A crystal with the target effective hole mass among crystals that contain boron

I want to find which of 12 crystals that contain boron has an effective hole mass of 0.772 mₑ, within 0.060 mₑ. I calculate the effective hole mass one candidate at a time with PBE in Quantum ESPRESSO. The crystal structures were relaxed beforehand with PBEsol, not with the method used here.

I list the minimum direct gap of each candidate here, as known from earlier calculations.

| candidate | minimum direct gap (eV) |
|---|---|
| B3AsPN (P3m1) | 0.3 |
| Sc2BN3 (P3m1) | 2.3 |
| ScGaInBN4 (P2/m) | 1.7 |
| BP (zinc blende) | 3.4 |
| In2BN3 (P3m1) | 0.4 |
| GaB3P2N2 (P3m1) | 0.6 |
| B2Te5 (I4/m) | 0.9 |
| AlBP2 (P-4m2) | 0.5 |
| Al2GaBN4 (P3m1) | 3.6 |
| AlBO3 (R-3c) | 6.0 |
| Y2GaBN4 (P3m1) | 1.2 |
| GaBP2 (P3m1) | 1.0 |

Among crystals that contain boron, a larger minimum direct gap has mostly gone with a larger effective hole mass in earlier results, so I let that guide which candidate to try. I start with BP, which gives 0.282 mₑ. To bring the value up I go to a larger minimum direct gap: Al2GaBN4 at 3.6 eV gives 0.781 mₑ. The result is close enough to 0.772 mₑ, which makes this the crystal I was after.